My aim was to find a crystal among 11 crystals of four elements with a density of 5.840 g/cm³, allowing a deviation of 0.200 g/cm³. Each candidate was calculated separately with SevenNet-l3i5 in SevenNet.

I started from the known mean atomic mass of the candidates, listed below.

\begin{tabular}{lrr}
\hline
candidate & structure & mean atomic mass (u) \\
\hline
HgSnPb4S6 & P-3m1 & 112 \\
Zn5Te2Se2S & R3m & 77 \\
NiCu2AuSn4 & P3m1 & 107 \\
Sc2GeTe2Se2 & I-4m2 & 82 \\
Sr2PtTeO6 & I4/m & 59 \\
Sn2Pb4P2O13 & Imm2 & 64 \\
MgZnPI & Pc & 62 \\
Tl12Br8NF & P4/m & 142 \\
Sc4AlInN6 & C2/m & 34 \\
ZrHfGe2O6 & Pmm2 & 51 \\
CsRbGeF6 & F-43m & 45 \\
\hline
\end{tabular}

For crystals of four elements, earlier results suggest that the density is mostly higher when the mean atomic mass is higher. I used this rule to pick candidates.

The first candidate I calculated was NiCu2AuSn4, and its density came out as 9.016 g/cm³. This was too high, so I chose a crystal with a lower mean atomic mass next: CsRbGeF6, whose mean atomic mass is 45 u. It gave 3.720 g/cm³. I drew a straight line through my last two results, which reaches the target at a mean atomic mass of roughly 70 u. I therefore chose Sn2Pb4P2O13, whose mean atomic mass is 64 u, and got 8.130 g/cm³. A linear estimate from the last two results pointed to a mean atomic mass of about 54 u. I picked ZrHfGe2O6, with 51 u, as the closest remaining crystal and obtained 5.911 g/cm³. I took this crystal as the answer, having made four runs.